# A crystal with a target minimum direct gap among crystals that contain selenium

The question is which of 12 crystals that contain selenium has a minimum direct gap of 1.9 eV, within 0.1 eV. I calculated the minimum direct gap one candidate at a time with r2SCAN+rVV10 in VASP 6.6.1. The crystal structures come from a prior PBE relaxation. Here are the candidates with their known mean atomic mass:

```
candidate    structure  mean atomic mass (u)
MgCd2Te2Se        P3m1                  97.2
Mg3TeSeS          P3m1                  51.9
Bi2SeO2         I4/mmm                 105.8
Li4SiGeSe6          Cm                  50.2
Ca3Se2S          P-6m2                  51.7
SnSeS             Imma                  76.6
Pb6Se5S           C2/m                 139.2
Zn2SeS           P-4m2                  60.4
Ge5SnTe4Se2         Cm                  95.9
Zr3HfSe8         P-42m                  90.3
ScInSe3             Cm                  79.3
SnPbSeS            R3m                 109.2
```

I chose the next candidate using a trend from earlier results: for crystals that contain selenium, a higher mean atomic mass mostly means a smaller minimum direct gap.

1. I began with Pb6Se5S. Its minimum direct gap comes out at 0.7 eV.
2. That is too low. The next candidate has a lower mean atomic mass. It is MgCd2Te2Se, at 97.2 u, and it gives 0.9 eV.
3. The value is too low, so Zn2SeS is tried next for its lower mean atomic mass of 60.4 u. It gives 2.0 eV.

This crystal is the one I was searching for.